It is to be determined which of 14 crystals that contain zinc reaches a shear modulus of 56 GPa, with a tolerance of 2 GPa. The calculations are run one candidate at a time in SevenNet 0.13.0, with SevenNet-l3i5. The mean nearest-neighbour distance of each candidate, known from earlier calculations, is listed in the table below.

| candidate | structure | mean nearest-neighbour distance (Å) |
|---|---|---|
| Mg3ZnF8 | Imm2 | 2.017 |
| Mn3Zn2Au | P-3m1 | 2.604 |
| Zn2Hg2SeS3 | P3m1 | 2.458 |
| MgZnCdS2O | Cmc2_1 | 2.246 |
| Zn2CuO3 | I4/mmm | 2.144 |
| ZnCdHg2Te4 | I-42m | 2.759 |
| Mg3ZnSi2O8 | Pmc2_1 | 1.773 |
| ZnS | zinc blende | 2.360 |
| Mn3ZnCd2Te6 | P312 | 2.933 |
| Zn5HgTe6 | P3m1 | 2.694 |
| Mg2ZnCdSe4 | P4/mmm | 2.778 |
| Zn6Te4SeS | P3 | 2.518 |
| Mg7ZnCd2Te10 | Pm | 2.798 |
| Mg3ZnF8 | Cmmm | 2.018 |

The candidates were chosen with the help of a trend seen in earlier results for crystals that contain zinc: where the mean nearest-neighbour distance is larger, the shear modulus is mostly lower.

First, Mg7ZnCd2Te10 is tried, giving 12 GPa.

The value lies below the target, and a candidate with a smaller mean nearest-neighbour distance is taken: Mg3ZnSi2O8 (1.773 Å), which gives 56 GPa.

The search is complete at this point. The crystal sought is this one, found after two runs.